The search asks which of 14 crystals that contain selenium has an effective hole mass of 0.203 mₑ, within 0.020 mₑ. The effective hole mass is calculated with PBE+D3 in CP2K, one candidate at a time. The table below shows the band gap of every candidate, as known from earlier calculations.

```
candidate,structure,band gap (eV)
Ca5Se4O,I4/mmm,1.923
Zn3SeS2,P3m1,1.487
MgZnSe2,Cm,1.724
Zn6Te2Se3S,C2,1.136
MgZn2Se3,Imm2,1.674
In2SeS,R3m,0.449
Na3Li5Se4,P-43m,2.695
SiSe2,C2,1.230
GaSe,P-6m2,0.675
Bi4TeSe2S3,Cm,0.505
Sn3SeS5,P3m1,0.785
MgCdTeSe,I2_12_12_1,1.159
LiGaSeS,P2/m,0.801
Bi3SbTe3SeS2,Cm,0.509
```

In earlier results for crystals that contain selenium, a larger effective hole mass mostly appears together with a larger band gap, and the search used this relation to decide which candidates to calculate.

A first calculation, for Zn3SeS2, returns 0.322 mₑ.

To bring the value down, the search turns to Zn6Te2Se3S, which has a smaller band gap of 1.136 eV. Its result is 0.238 mₑ.

Being above the target, this calls for a smaller band gap. The next candidate is therefore Sn3SeS5, whose band gap of 0.785 eV leads to 0.650 mₑ.

Contrary to the rule of thumb, Sn3SeS5 took the value further from the target. The band gap evidently does not decide the outcome by itself, and the search goes on. Being above the target, this calls for a smaller band gap. The next candidate is therefore In2SeS, whose band gap of 0.449 eV leads to 0.200 mₑ.

That result matches the target of 0.203 mₑ, so this crystal is the one that was sought.